Find the biaxial strain in the (0001) plane for which the mean nearest-neighbour distance of ZnCdO2 (R3m) equals 2.0184 Å, within 0.0005 Å. The calculations use PBEsol and run in GPAW 26.7.0. The runs can be done at -1, -0.5, 0, +0.5 and +1 %. No other settings are possible.

First, a run at 0 %. This gives 2.0127 Å. We have a value that is too low. It is known that stretching a crystal usually moves its atoms apart. This points to +1 % as the next setting. That run gives 2.0181 Å. This value is close enough to the target of 2.0184 Å. The search stops here.